## Finding the biaxial strain in the (001) plane that gives AlAgTeSe (Cc) a chosen density

Our question concerns AlAgTeSe (Cc): which biaxial strain in the (001) plane yields a density of 5.352 g/cm³ within 0.006 g/cm³? We proceed by running PET-OMAD-S calculations in UPET. Calculations are available only at -3.6, -2.4, -1.2 and 0 %, so the answer has to be one of these settings.

A first calculation at -3.6 % yields 5.396 g/cm³. At present the result is too high. We know that stretching a crystal usually lowers its density, and this points towards -2.4 %. That setting gives 5.348 g/cm³. Since this is within the tolerance of the target value, the search is complete after two runs. For the record, interpolating between the runs gives about -2.50 % as the setting for exactly 5.352 g/cm³.